For 14 crystals that contain tin, the aim is to find one with a density of 5.091 g/cm³ (tolerance 0.100 g/cm³). The density was obtained one candidate at a time, using rev-vdW-DF2 in VASP 6.6.1.

Already known for each candidate is the mean atomic mass, as listed here:

```
candidate            mean atomic mass (u)
CuGe2SnO5 (P3m1)                       45
GeSn2Se3S3 (P3m1)                      71
SnSe2 (Fd-3m)                          92
GeSnBi4Se8 (C2/m)                     119
MgSn2O3 (P4mm)                         52
SnPb4Se4S (I4mm)                      130
NbSnTe4 (P-6m2)                       120
Sn5Se6S4 (P-3m1)                       80
Sn2Se3S (Pc)                           84
Sn2SeS (Cm)                            87
CrSnTe3 (R-3)                         111
HfSnO4 (P-4m2)                         60
ZrGeSn2Se4S4 (P3m1)                    70
Ta2PtSnSe8 (P3m1)                     109
```

Since earlier results for crystals that contain tin show that a higher density is mostly found together with a higher mean atomic mass, the candidates were chosen accordingly.

For NbSnTe4, taken as the first candidate, 6.886 g/cm³ is obtained.

To bring the result down, Sn2Se3S was tried, having a lower mean atomic mass of 84 u. It gives 5.499 g/cm³.

The linear estimate based on the last two points gives a mean atomic mass of about 73 u. Among the candidates not yet calculated, GeSn2Se3S3 is closest at 71 u. It gives 5.035 g/cm³.

This crystal meets the tolerance and is the one that was looked for.